We calculate the substitution energy of 11 point defects in crystals that contain scandium one after another, with r2SCAN in the unnamed code, until one lands within 0.20 eV of 1.79 eV.

Earlier calculations give the change in volume per atom of each candidate:

| candidate | crystal structure | defect | change in volume (%) |
|---|---|---|---|
| ScAlN2 | C2/m | S-doped, cell of 48 atoms | 2.603 |
| ScTaO4 | P2/c | Mo-doped, cell of 24 atoms | -0.548 |
| Mg2Sc6O | Fm-3m | Ni-doped, cell of 36 atoms | -2.132 |
| ScOs2 | P6_3/mmc | Ti-doped, cell of 36 atoms | -0.457 |
| ScAlIn2N4 | P-42m | Hg-doped, cell of 32 atoms | 3.051 |
| ScNbO4 | P2/c | Ca-doped, cell of 24 atoms | 3.191 |
| ScInCu | P6_3/mmc | Hf-doped, cell of 36 atoms | -0.347 |
| ThSc3As4 | Pm-3m | Sr-doped, cell of 32 atoms | 0.260 |
| Sc | fcc | Ta-doped, cell of 27 atoms | -1.779 |
| ScGaInSb3 | I4mm | Zr-doped, cell of 30 atoms | 1.572 |
| Sc2C | CdI2 type | Nb-doped, cell of 27 atoms | -1.723 |

Among point defects in crystals that contain scandium, earlier results show that a larger change in volume per atom mostly goes with a higher substitution energy. This guides the choice. We start with Hg-doped ScAlIn2N4. Its substitution energy comes out as 6.41 eV. That is too high, so the next candidate has a smaller change in volume per atom: Mo-doped ScTaO4, at -0.548 %. It gives 4.17 eV. The value is too high. Next comes Ni-doped Mg2Sc6O, with a smaller change in volume per atom of -2.132 %, and it gives 0.06 eV. A straight line through the last two results puts the target at a change in volume per atom of about -1.465 %. Of the remaining candidates, Nb-doped Sc2C comes closest (-1.723 %) and gives 0.38 eV. No candidate is left to try in the range that matters. The rule guiding the search, together with the results so far, puts the change in volume per atom of the wanted crystal between -1.723 % and -0.548 %. The closest value so far is 0.38 eV, for Nb-doped Sc2C. The search ends here.